The question was at which strain along [0001] under uniaxial stress the density of WSeO (P-6m2) reached 10.223 g/cm³, within 0.020 g/cm³. We answered it with rev-vdW-DF2 calculations in VASP. Runs were possible only at -4.5, -3, -1.5 and 0 %.

We started at 0 %. The result was 9.822 g/cm³. So far the result was too low. It is known that stretching a crystal usually lowers its density. That pointed to −1.5 % as the next setting. The run gave 9.956 g/cm³. A linear estimate put the target at about −4.5 %. The next run used −4.5 %, the nearest setting. Result: 10.214 g/cm³. This lay within the tolerance of the target, so we stopped.